Which of 12 films that contain gallium has an ionisation energy of 5.4 eV, within 0.1 eV? The ionisation energy is calculated with vdW-DF-cx in SIESTA 5.4.2, one candidate at a time. Structures were not relaxed with the method used here but earlier, with PBE. Known from earlier calculations, the band gap of each candidate is given in the following table.

| candidate | crystal structure | film | band gap (eV) |
|---|---|---|---|
| Al3Ga2N5(11-20) | – | 8 Å, Ga at the surface | 2.358 |
| Ga2SbAs(010) | Pmc2_1 | 14.6 Å | 0.243 |
| GaIn3Sb4(010) | Cm | 9.2 Å | 0.712 |
| Ga2InAs3(11-20) | P3m1 | 6.3 Å | 0.478 |
| Ga3AsP2(11-20) | P3m1 | 3.9 Å | 1.891 |
| AlGa2SbAs2(100) | I-4m2 | 4.2 Å | 1.146 |
| Ga3InN4(10-10) | – | 11 Å, In at the surface | 0.427 |
| Ga3AlN4(10-10) | – | 11 Å, Al at the surface | 1.617 |
| ScGa3N4(10-10) | – | 11 Å, Sc at the surface | 1.483 |
| GaInN2(11-20) | R3m | 8.5 Å | 0.603 |
| GaN(10-10) | – | 11 Å, Ga at the surface | 1.490 |
| GaInSb2(11-20) | P3m1 | 4.5 Å | 1.397 |

Earlier results for films that contain gallium show that those with a larger band gap mostly have a higher ionisation energy, and this guides the choice.

1. The search begins with AlGa2SbAs2(100), whose ionisation energy is 4.9 eV.
2. With the value below the target, Ga3AlN4(10-10) is chosen for its larger band gap of 1.617 eV. It yields 5.4 eV.

Since the result lies within the tolerance, the search is over and this crystal is the one sought.